## Tuning the density of LaAlO3 (cubic perovskite) by strain along [111] under uniaxial stress

The aim is to find the strain along [111] under uniaxial stress at which LaAlO3 (cubic perovskite) has a density of 6.537 g/cm³, to within 0.006 g/cm³. The runs use r2SCAN in GPAW. Only the settings -1.6, -0.8, 0, +0.8 and +1.6 % are available, so the search is limited to these values.

At 0 %, the first result is 6.503 g/cm³.

The value so far is too low. Since stretching a crystal usually lowers its density, we move to -1.6 %, which gives 6.568 g/cm³.

A linear estimate based on the last two runs gives -0.84 %. Next is -0.8 %, the closest available setting, with a result of 6.536 g/cm³.

That result is close enough to the target of 6.537 g/cm³, and we stop after three runs.